At which pressure does NaZnHCl2 (Pmmm) attain a volume per atom of 13.675 Å³, within 0.200 Å³? The question was addressed by a series of PBEsol calculations in VASP 6.6.1. Runs can be carried out at 0, 5, 10, 15 and 20 GPa and at no other settings.

An initial calculation at 0 GPa resulted in 16.822 Å³. Because pressure lowers the volume per atom, a result that is too high indicates on which side the next setting lies. 5 GPa was therefore run, giving 15.318 Å³. From a straight line through the last two points, the target is expected at approximately 10.5 GPa, so the nearest available setting, 10 GPa, was used next, giving 14.324 Å³. Joining the last two results by a straight line puts the target at roughly 13.3 GPa. At 15 GPa, the nearest available setting, the result was 13.586 Å³. The target of 13.675 Å³ is thereby met within the tolerance, and the search was stopped.